Cd4Te2SeS (Pm): pressure required for a target change in volume per atom

Runs with PBE in VASP 6.6.1 are used to locate the pressure at which the change in volume per atom of Cd4Te2SeS (Pm) equals −4.252 %, within 0.200 %. Available settings for the runs: 0.5, 1, 1.5 and 2 GPa. No other values can be run.

Run 1, at 0.5 GPa, gives −1.176 %. The starting setting was the end of the available range, and its value was too high. The search can move in one direction only. Next: 1.5 GPa, giving −3.315 %.

A linear estimate gives about 1.94 GPa. Run at 2 GPa, nearest possible: −4.296 %. The target was −4.252 %, and this result is within tolerance. Done.